Finding the share of O replaced by S that gives Ca3SiO (Imma) a target maximum gap near the Fermi level

The question is at which share of O replaced by S the maximum gap near the Fermi level of Ca3SiO (Imma) reaches 0.62 eV, within 0.03 eV. I answered it with HSE06 calculations in VASP. You can't pick an arbitrary value here. Runs are possible only at 0, 8.33, 12.5 and 25 %.

The first run, at 8.33 %, gives 0.79 eV.

Too high, but a single run doesn't show the trend. A second run at 0 % gives 0.62 eV. That meets the target within the tolerance, and the search ends here.